Among 11 crystals of space group R3m, the aim is a minimum optical phonon frequency of 66.46 cm⁻¹ (tolerance 5.00 cm⁻¹). Candidates are calculated one by one using PET-MAD-S 1.6 in UPET. Earlier calculations give the mean nearest-neighbour distance of each candidate:

```json
[
  {"candidate": "Ga4SbAs4N", "mean nearest-neighbour distance (Å)": 2.34},
  {"candidate": "ZnGeN2", "mean nearest-neighbour distance (Å)": 1.87},
  {"candidate": "ZrSiC2", "mean nearest-neighbour distance (Å)": 1.97},
  {"candidate": "ZnHg4S5", "mean nearest-neighbour distance (Å)": 2.49},
  {"candidate": "MgHgTeSe", "mean nearest-neighbour distance (Å)": 2.70},
  {"candidate": "AlGa4As5", "mean nearest-neighbour distance (Å)": 2.46},
  {"candidate": "AlIn4Sb2P3", "mean nearest-neighbour distance (Å)": 2.58},
  {"candidate": "LiNbO3", "mean nearest-neighbour distance (Å)": 1.89},
  {"candidate": "GaAuAsP", "mean nearest-neighbour distance (Å)": 2.41},
  {"candidate": "TaNb3WC5", "mean nearest-neighbour distance (Å)": 2.22},
  {"candidate": "Hf2Ti2C3N", "mean nearest-neighbour distance (Å)": 2.21}
]
```

Prior data on crystals of space group R3m link a larger mean nearest-neighbour distance with a lower minimum optical phonon frequency in most cases. This relation directs the search.

We start with MgHgTeSe, which gives 37.94 cm⁻¹. This is too low, so a crystal with a smaller mean nearest-neighbour distance follows: AlIn4Sb2P3, with 2.58 Å. It gives 29.94 cm⁻¹. The rule of thumb fails for AlIn4Sb2P3, whose result moved away from the target. The mean nearest-neighbour distance alone does not decide the outcome. Since the value lies below the target, we choose GaAuAsP, a crystal with a smaller mean nearest-neighbour distance (2.41 Å). It returns 63.07 cm⁻¹. No further candidates need to be examined, since this crystal meets the tolerance.